# Crystals of space group Cm with a chosen effective hole mass

Using VASP with PBE, the effective hole mass is calculated for one of 11 crystals of space group Cm after another, until one comes within 0.02 mₑ of 0.43 mₑ. Here are the candidates together with their band gap, as found in earlier calculations.

| candidate | band gap (eV) |
|---|---|
| Al4GaSb5 | 0.891 |
| Cd12Te2Se9S | 0.512 |
| ScAl2GaSiO8 | 3.503 |
| Al4GaIn3As2P6 | 1.042 |
| InP2N3 | 0.525 |
| Al5Ga2As6P | 1.363 |
| Cd5Te3Se2 | 0.393 |
| AlIn4AsP4 | 0.573 |
| Si3Pb2C5 | 0.859 |
| Mg4ZnCd3Se3S5 | 1.762 |
| Al2B3P2N3 | 0.733 |

As a guide, earlier results show that crystals of space group Cm with a larger band gap mostly have a larger effective hole mass.

Starting with ScAl2GaSiO8, the calculation gives 3.95 mₑ. That is too high, so the next candidate has a smaller band gap: Al2B3P2N3, with 0.733 eV. It gives 0.44 mₑ. That matches 0.43 mₑ within the tolerance, so this crystal is the one sought, found after two runs.